For NiSi (Pnma), the aim is a volume per atom of 12.265 Å³, within 0.010 Å³. The question is what biaxial strain in the (001) plane gets there, and SevenNet-l3i5 calculations in SevenNet 0.13.0 answer it. The search is confined to -1.2, 0, +1.2 and +2.4 %, as these are the only settings at which runs can be made.

The search opens at 0 %, with a result of 12.191 Å³. It is well established that stretching a crystal usually gives it more volume. Given that the current value is too low, +1.2 % is the natural next choice, and it yields 12.272 Å³.

Close enough: the search is complete. Strictly, interpolation between the runs suggests 12.265 Å³ is hit at about +1.10 %.